## Matching a target band gap within crystals that contain selenium

Calculations with HSE06 in VASP are used, one candidate at a time, to find which of 11 crystals that contain selenium reaches a band gap of 1.89 eV, allowing 0.10 eV. Atomic positions and cells were taken from a prior relaxation with r2SCAN.

The candidates are listed below together with their known mean atomic mass.

| candidate | mean atomic mass (u) |
|---|---|
| MgZn7Se2S6 (P3m1) | 52.0 |
| PbSe2 (I4/mcm) | 121.7 |
| Hg5TeSe4 (I-4m2) | 144.6 |
| In2CdSeS3 (P1) | 73.9 |
| AlCdAsSe (R3m) | 73.3 |
| InAg2BSe4 (I-4) | 82.2 |
| GaIn3Te2Se2 (C2) | 103.4 |
| In3CuSb2Se2 (P-4m2) | 101.2 |
| AlCuSe2 (Pmn2_1) | 62.1 |
| Zn7Se3S4 (R3m) | 58.8 |
| Ge2Sb2Se5 (Cm) | 87.1 |

Within crystals that contain selenium, previous results suggest that a higher mean atomic mass usually comes with a smaller band gap, so the mean atomic mass serves as a guide.

1. Starting with In3CuSb2Se2, the calculation gives 0.19 eV.
2. To bring the result up, a crystal with a lower mean atomic mass is needed, and Zn7Se3S4, with a mean atomic mass of 58.8 u, gives 2.61 eV.
3. A linear estimate through the previous two points places the target at a mean atomic mass near 71.4 u. Of the untried candidates, AlCdAsSe with 73.3 u lies closest and comes out at 1.96 eV.

The value is close enough to the target of 1.89 eV, so the search ends with this crystal.